Finding a crystal with the right maximum atomic spin moment among crystals of the CsCl type

Which of these 9 crystals of the CsCl type has a maximum atomic spin moment of 3.1 μB? We accept anything within 0.1 μB and check candidates one by one with LDA calculations in FLEUR MaX-R8.1. These calculations use structures that were relaxed with a different method, PBEsol.

Each candidate's density of states near the Fermi level is already known from earlier calculations, and the table collects them:

| candidate | DOS within 0.2 eV of the Fermi level (states/eV per atom) |
|---|---|
| MgMn | 0.9 |
| CoGe | 1.0 |
| FeNi | 1.6 |
| FePd | 1.6 |
| TmCd | 5.5 |
| LiMn | 1.0 |
| FePt | 1.5 |
| CoPt | 1.9 |
| RuRe | 1.9 |

We can use a trend from earlier results: among crystals of the CsCl type, when the density of states near the Fermi level goes up, the maximum atomic spin moment mostly goes down. So when the maximum atomic spin moment should be smaller, we pick a candidate whose density of states near the Fermi level is higher. We start with TmCd, and its maximum atomic spin moment comes out as 1.2 μB. With the value below the target, CoPt is tried next for its lower density of states near the Fermi level of 1.9 states/eV per atom. The result is 1.8 μB. This is below the target. The next crystal is MgMn, whose density of states near the Fermi level of 0.9 states/eV per atom is lower. It gives 3.1 μB. So this crystal is the one we wanted, and we are done.